### Which of the crystals that contain tantalum has the wanted effective electron mass

The question is which of 13 crystals that contain tantalum has an effective electron mass of 0.378 mₑ, within 0.050 mₑ. I calculated the effective electron mass with PBEsol in VASP 6.6.1, one candidate at a time.

The table below lists the band gap of each candidate, as known from earlier calculations.

| candidate | structure | band gap (eV) |
|---|---|---|
| Sr3TaIn3Si2O14 | P321 | 2.926 |
| BaSrTa2N2O4 | I-42m | 0.393 |
| NaTaNbAgO6 | R3 | 2.667 |
| Ba2ScTaO6 | Fm-3m | 3.018 |
| ScTaSn2O6 | P4/mmm | 1.480 |
| TaSbO4 | Cmmm | 0.764 |
| YTaO4 | I4_1/amd | 4.364 |
| Li3TaNb2O9 | Cm | 2.713 |
| Rb2KTa3B2O12 | Amm2 | 2.643 |
| ScTaO4 | P-1 | 3.377 |
| ScTaVAlO8 | I-4 | 1.994 |
| TaAlGe2O6 | P4/mmm | 1.212 |
| K6TaNbSe8 | R3 | 1.824 |

For crystals that contain tantalum, earlier results suggest that those with a larger band gap mostly have a larger effective electron mass too. That helps narrow down which candidate to try. First up: YTaO4, with an effective electron mass of 0.595 mₑ. Too high. Moving to a smaller band gap, the next candidate is ScTaO4 (3.377 eV), which gives 1.464 mₑ. ScTaO4 went in the opposite direction to what the band gap suggested, so the band gap is only a rough guide. Since the result is above the target, I picked a crystal with a smaller band gap, TaSbO4 with 0.764 eV, and got 0.386 mₑ. It's within the tolerance, so this is the one. Total: three runs.